**Steering the strain normal to the plane of BaSi2 (CdI2 type) with the biaxial strain in the (10-10) plane**

At what biaxial strain in the (10-10) plane does the strain normal to the plane of BaSi2 (CdI2 type) reach 1.042 %, within 0.100 %? Calculations with PBEsol in SIESTA answer the question. The calculations could be run only at -1.5, -0.75, +0.75 and +1.5 %.

We start at +0.75 %. The result is -0.481 %.

The result is too low. Basic physics says that a crystal that is stretched in a plane usually gets thinner across it. This makes -1.5 % the sensible next setting. It returns 1.010 %.

It lies within the tolerance of the target. No further run is needed.